Using rev-vdW-DF2 in VASP 6.6.1, we look for the pressure at which BN (P6_3/mmc) reaches a volume per atom of 8.357 Å³, allowing a deviation of 0.040 Å³. It is worth keeping in mind that the runs are limited to a fixed set of settings, namely 0, 1.5, 3 and 4.5 GPa.

The first run, at 0 GPa, gives 8.931 Å³. As pressure lowers the volume per atom, and the present value is too high, the search moves towards 3 GPa. With this setting we obtain 8.366 Å³. Since this lies within the tolerance, no further runs are needed. In total the search took two runs.